For CoSbO4 (I-4m2), the question was at which biaxial strain in the (100) plane its strain normal to the plane would equal −0.4 %, to within 0.1 %. Runs with PBE in VASP 6.6.1 were made to answer it. Runs were possible at -1.6, -0.8, +0.8 and +1.6 % and at no intermediate or further settings.

Starting at +1.6 %, the first result was −0.7 %.

Because a crystal that is stretched in a plane usually gets thinner across it, and the value obtained so far was too low, the appropriate next setting was +0.8 %. It gave −0.4 %. This met the target within the tolerance, which concluded the search.